**Finding a crystal with a given longitudinal speed of sound among crystals of space group Amm2**

We now ask which of 10 crystals of space group Amm2 has a longitudinal speed of sound of 2.60 km/s, within 0.20 km/s, calculating the longitudinal speed of sound for one candidate at a time with PET-OMAD-S in UPET 0.3.1. We already know the mean atomic mass of all the candidates, and it is given in the following table.

```
candidate    mean atomic mass (u)
NbWO5                          51
Cs5KS6                         75
Lu3In2Pt3Sn                   162
CaHfPt2                       152
Nb3B2C                         52
BaHfPt2                       176
Al2In2Sb3As                    90
SrHfPt2                       164
ZrTiCu2                        67
HfTaNb4N6                      68
```

Within crystals of space group Amm2, earlier results show that a lower longitudinal speed of sound is mostly found together with a higher mean atomic mass, and we let this guide the choice.

Our first choice is Lu3In2Pt3Sn, for which we obtain 3.54 km/s.

Since the result is too high, BaHfPt2 comes next. Its mean atomic mass of 176 u is higher. The calculation gives 2.72 km/s.

That falls within the tolerance, so the search ends here with this crystal after two runs.